At what biaxial strain in the (0001) plane does the volume per atom of BN (wurtzite) equal 6.193 Å³ to within 0.020 Å³? This is determined by GFN1-xTB calculations in tblite. The set of permitted settings is restricted to 0, +1, +2 and +3 %.

The first run, at 0 %, gives 5.907 Å³. The setting +1 % is chosen next, since the value so far is too low and stretching a crystal usually gives it more volume. The calculation at +1 % gives 6.017 Å³. The linear estimate based on the last two runs is +2.6 %. At +3 %, the nearest setting available, the result is 6.241 Å³. The results at +1 % and +3 % lie on either side of the target. A run at +2 %, between them, gives 6.129 Å³. The search ends without a setting within the tolerance. The neighbouring settings +2 % and +3 % give results on either side of 6.193 Å³. The nearest result is that of +3 %, 6.241 Å³. A straight line between the two results gives the target at approximately +2.6 %.